**A wanted density among crystals that contain oxygen**

The search covers 13 crystals that contain oxygen and looks for a density of 8.1 g/cm³ ± 0.2 g/cm³. Each candidate gets its own CHGNet 0.3.0 calculation in the chgnet package.

Already known for each candidate is the mean atomic mass, listed here:

```json
[
  {"candidate": "La2NiHgO6", "structure": "R-3", "mean atomic mass (u)": 63},
  {"candidate": "HfTiMo2O8", "structure": "P2/m", "mean atomic mass (u)": 46},
  {"candidate": "HfSnO4", "structure": "P2_12_12", "mean atomic mass (u)": 60},
  {"candidate": "Co2NiPdO4", "structure": "P2/m", "mean atomic mass (u)": 43},
  {"candidate": "SiGeN2O", "structure": "Cm", "mean atomic mass (u)": 29},
  {"candidate": "Sr2TiSnO6", "structure": "I4/m", "mean atomic mass (u)": 44},
  {"candidate": "WSiO4", "structure": "Pmmm", "mean atomic mass (u)": 46},
  {"candidate": "GeO2", "structure": "I4_1/amd", "mean atomic mass (u)": 35},
  {"candidate": "Ti2SnPbO6", "structure": "R32", "mean atomic mass (u)": 52},
  {"candidate": "Ti2AgSbO6", "structure": "R3", "mean atomic mass (u)": 42},
  {"candidate": "MgSn2O3", "structure": "P3m1", "mean atomic mass (u)": 52},
  {"candidate": "Li2MnFeAs2O8", "structure": "Pmc2_1", "mean atomic mass (u)": 29},
  {"candidate": "Hf2TiNbO8", "structure": "P2", "mean atomic mass (u)": 52}
]
```

Earlier results for crystals that contain oxygen show a trend: the mean atomic masses and densities mostly rise together. This trend steers the choice of the next candidate.

The search begins with Co2NiPdO4, whose density is 6.9 g/cm³. The value is too low. Next comes Ti2SnPbO6, with a higher mean atomic mass of 52 u, and it gives 7.0 g/cm³. That is too low, so the next candidate has a higher mean atomic mass: HfSnO4, at 60 u. It gives 8.0 g/cm³. This crystal meets the target of 8.1 g/cm³. The search ends after three runs.